At which pressure does SiC (wurtzite) have a band gap of 3.810 eV, within 0.006 eV? To find out, we run GLLB-SC calculations in GPAW at several settings. The geometries were taken from an earlier relaxation with PBE, a method different from the one used here. Calculations are available only at 0, 5, 10 and 15 GPa, so the answer has to be chosen from among these settings.

Starting at 0 GPa, the result is 3.858 eV.

We started at one end of the available settings, and the value there is too high. Only the settings on the opposite side can help, so the next run uses 5 GPa and yields 3.812 eV. This is within the tolerance, so the search ends here after two runs.